**The linear thermal expansion coefficient at 300 K of crystals of space group P2_1/c and the search for a target value**

Among 8 crystals of space group P2_1/c, the aim was to find one with a linear thermal expansion coefficient at 300 K of 8.7 ×10⁻⁶/K, within 0.1 ×10⁻⁶/K. Each candidate was calculated separately with PBEsol in VASP 6.6.1.

The following table gives the formation energy of the candidates, which had been calculated earlier.

<table>
<tr><th>candidate</th><th>formation energy (eV/atom)</th></tr>
<tr><td>ZrO2</td><td>-3.570</td></tr>
<tr><td>TiO2</td><td>-3.140</td></tr>
<tr><td>PdPtAs4</td><td>-0.455</td></tr>
<tr><td>HfSe2</td><td>-1.222</td></tr>
<tr><td>FeAsS</td><td>-0.599</td></tr>
<tr><td>HfO2</td><td>-3.689</td></tr>
<tr><td>CdP4</td><td>-0.075</td></tr>
<tr><td>HfS2</td><td>-1.553</td></tr>
</table>

Earlier results for crystals of space group P2_1/c showed that those with a higher formation energy mostly had a larger linear thermal expansion coefficient at 300 K, and this was used to guide the choice of candidates.

1. The search began with HfS2. Its linear thermal expansion coefficient at 300 K came out as 6.4 ×10⁻⁶/K.
2. The value was too low. The next candidate therefore had a higher formation energy: PdPtAs4, with -0.455 eV/atom, which gave 7.9 ×10⁻⁶/K.
3. Since the result was below the target, I moved to a higher formation energy and took CdP4 (-0.075 eV/atom). This gave 8.7 ×10⁻⁶/K.

The result was within the tolerance, so this crystal was the one looked for.